## Screening point defects in crystals that contain zinc by change in volume per atom

We search 8 point defects in crystals that contain zinc for one with a change in volume per atom of −0.49 %, within 0.05 %. One candidate at a time is calculated with PBEsol+D3(BJ) in SIESTA 5.4.2.

The table below lists the distance to the site's neighbours for each candidate. These values come from earlier calculations.

| candidate | crystal structure | defect | mean distance to neighbours (Å) |
|---|---|---|---|
| Zn3CdO4 | P3m1 | 6.25% N | 1.9365 |
| Zn5HgTe4Se2 | P3m1 | 8.33% Sb | 2.5737 |
| MgZn4O5 | Cm | Ga-doped, cell of 30 atoms | 1.8943 |
| MgZnSn2O6 | R3 | Al-doped, cell of 40 atoms | 1.9361 |
| Zn8SeS7 | P3m1 | 12.5% Li | 2.4072 |
| CaZn2P2 | C2/m | 25% Si, +1.5% biaxial strain in the (11-20) plane | 2.4538 |
| ZnCdO2 | Pmm2 | 25% In, +1% biaxial strain in the (100) plane | 2.1428 |
| MgZnO2 | P-4m2 | Ag-doped, cell of 32 atoms | 2.1793 |

The choice is guided by earlier results for point defects in crystals that contain zinc. In these, the crystals with a larger distance to the site's neighbours mostly have a smaller change in volume per atom.

We start with Zn8SeS7 with 12.5% Li, which gives 0.62 %. The result is above the target. The next choice is a crystal with a larger distance to the site's neighbours: Zn5HgTe4Se2 with 8.33% Sb, at 2.5737 Å. It gives −0.81 %. The value is short of the target, so a crystal with a smaller distance to the site's neighbours comes next. For CaZn2P2 with 25% Si, with 2.4538 Å, the result is −0.46 %. This result is within the tolerance, so this is the crystal being sought.